Which of the crystals that contain silicon has the wanted formation energy

Among 11 crystals that contain silicon, which has a formation energy of −2.6847 eV/atom? We accept a deviation of 0.1000 eV/atom. The formation energy comes from SevenNet-l3i5 calculations in SevenNet, one candidate at a time. The table below shows the volume per atom of each candidate, as found in earlier calculations.

```
candidate   structure  volume per atom (Å³)
Pd4SiGe3           Pm                16.314
W3MoSi6Ge2       C2/m                14.139
Sr2SiGeO6        Pmma                10.766
SiGe            P-6m2                21.984
ZrSiO4           Cmmm                10.657
Si7Ge3             Cm                21.335
TiSi3O8          C2/m                 8.592
SnGeSiC           R3m                18.450
Si2Ge3Sn       Pmn2_1                24.209
Pt4SiGe        Pmc2_1                15.521
SiGe2Sn            Cm                25.429
```

For crystals that contain silicon, earlier results show that a larger volume per atom mostly goes with a higher formation energy. This guides the choice.

1. First comes Si2Ge3Sn, with a result of 0.0457 eV/atom.
2. The result exceeds the target, so a smaller volume per atom is needed. Sr2SiGeO6 has 10.766 Å³ and gives −2.4374 eV/atom.
3. Assuming a straight line through the last two results, the target lies at a volume per atom of about 9.427 Å³. We pick TiSi3O8, whose volume per atom of 8.592 Å³ is closest, and get −2.6620 eV/atom.

So this crystal is the one. The search took three runs.